Among 8 crystals of space group Amm2 that contain antimony, which one has a minimum direct gap of 0.32 eV, within 0.06 eV? To answer this, we calculate the minimum direct gap with r2SCAN in GPAW, one candidate after another.

Each candidate's formation energy is available from earlier calculations. These values appear in the table that follows.

| candidate | formation energy (eV/atom) |
|---|---|
| K6SbPTe8 | -0.79 |
| AlIn3Sb2P2 | -0.30 |
| AlGa3Sb4 | -0.25 |
| Al4SbP3 | -0.57 |
| K2NbSbO6 | -2.28 |
| MgSiSb2O8 | -1.73 |
| Rb6SbPTe8 | -0.79 |
| AlGaIn2Sb4 | -0.24 |

Among crystals of space group Amm2 that contain antimony, a higher formation energy mostly goes with a smaller minimum direct gap. We use this to guide the search. First, AlGa3Sb4 is calculated. Its minimum direct gap is 0.58 eV. The result lies above the target. We therefore turn to a crystal with a higher formation energy: AlGaIn2Sb4, at -0.24 eV/atom. Its value is 0.29 eV. With this result the target is met. The search ends here.